### Search for a target formation energy among crystals that contain niobium

Among 13 crystals that contain niobium, I want the one whose formation energy comes to −0.5174 eV/atom within 0.1000 eV/atom. The formation energy is calculated with PBEsol in VASP 6.6.1, candidate by candidate.

Table of volume per atom for the candidates, taken from earlier calculations:

| candidate | volume per atom (Å³) |
|---|---|
| NbAlTlAs2 (P-4m2) | 23.50 |
| Ti3NbSi2Ge2 (Pmm2) | 15.40 |
| ZrNb7N8 (Pmmm) | 10.64 |
| TaNbWMoAs8 (Cm) | 17.18 |
| NbRh (P4/mmm) | 15.31 |
| HfNb3O8 (C2/m) | 11.86 |
| AgNbO3 (P4/mbm) | 11.93 |
| TiNb7N8 (P2/m) | 10.36 |
| LiNbO3 (P4/mbm) | 11.22 |
| TaNbAs2 (Pmm2) | 17.10 |
| LiSc2NbO6 (Pm) | 13.53 |
| Ta2NbTl3B2O12 (Amm2) | 13.37 |
| Ta3Nb3GaPt (R-3) | 16.86 |

For crystals that contain niobium, earlier results suggest that the formation energy is mostly higher where the volume per atom is larger. I pick candidates on that basis. I start with TaNbWMoAs8: −0.3829 eV/atom. Too high. I switch to a smaller volume per atom, choosing Ta3Nb3GaPt at 16.86 Å³: −0.3030 eV/atom. The result for Ta3Nb3GaPt moved away from the target, against the rule of thumb, so volume per atom is not all that counts. I carry on. Since the value is too high, I pick Ti3NbSi2Ge2, whose volume per atom is smaller at 15.40 Å³. Result: −0.4918 eV/atom. This crystal meets the target of −0.5174 eV/atom, and the search is over.